Screening crystals of space group P-4m2 by minimum optical phonon frequency

We search 11 crystals of space group P-4m2 for a minimum optical phonon frequency of 61.5 cm⁻¹, with a tolerance of 2.0 cm⁻¹. Candidates are calculated one by one using PET-OMAD-S in UPET. Previous calculations provide the volume per atom of each candidate. The table lists them.

```
candidate    volume per atom (Å³)
Al4SbP2N                     18.9
GaIn3P4                      24.0
AlIn3P4                      24.0
ZnPbS2                       25.8
Ti2Pt2SiGe                   16.9
VSi5C6                       10.5
In3CuSb2Te2                  32.1
KGaCuAs2                     24.7
CsKMgS2                      29.6
AlIn5P6                      24.5
ScAl2Ga3N6                   11.5
```

Within crystals of space group P-4m2, earlier results show that the minimum optical phonon frequency is mostly lower when the volume per atom is larger. Candidates are chosen with this in mind.

First we calculate In3CuSb2Te2: the minimum optical phonon frequency is 37.8 cm⁻¹. We need a higher value and therefore a smaller volume per atom. The next candidate, ZnPbS2 (25.8 Å³), yields 47.3 cm⁻¹. Drawing a straight line through the last two results gives a volume per atom of about 16.4 Å³ for the target. Next, then, is Ti2Pt2SiGe (16.9 Å³), with 105.0 cm⁻¹. The result exceeds the target. We pick a crystal with a larger volume per atom, KGaCuAs2 at 24.7 Å³, and obtain 56.8 cm⁻¹. The value is too low. GaIn3P4, with a smaller volume per atom of 24.0 Å³, comes next and gives 59.8 cm⁻¹. The search ends with this crystal, which meets the target after five runs.